We now ask which of 11 crystals that contain yttrium has a band gap of 4.79 eV, within 0.20 eV, calculating the band gap for one candidate at a time with PBE in VASP.

The table below gives the mean nearest-neighbour distance of every candidate, taken from earlier calculations.

```
candidate          mean nearest-neighbour distance (Å)
YHO2 (Pmn2_1)                                    1.485
LiY3Ag2Pd2 (R-3m)                                2.838
YSc2GaN4 (P4mm)                                  2.153
Y3GaN4 (P3m1)                                    2.162
YGaO3 (I4/mcm)                                   2.037
Y2Ni12As7 (P-6)                                  2.407
LuYTa2O8 (C2)                                    1.972
LaY2ScO6 (Cm)                                    2.199
YAl2Si2 (P-3m1)                                  2.601
Y4SbClO4 (C2/m)                                  2.412
YSc2N3 (P-3m1)                                   2.311
```

Since earlier results for crystals that contain yttrium mostly pair a larger mean nearest-neighbour distance with a smaller band gap, we can use the mean nearest-neighbour distance to steer the search among these candidates. We start with YSc2GaN4, whose band gap comes out as 0.33 eV. As the last result is too low, we pick YHO2, whose mean nearest-neighbour distance of 1.485 Å is smaller, and find 4.83 eV. With this result inside the tolerance, we have found the crystal we were looking for.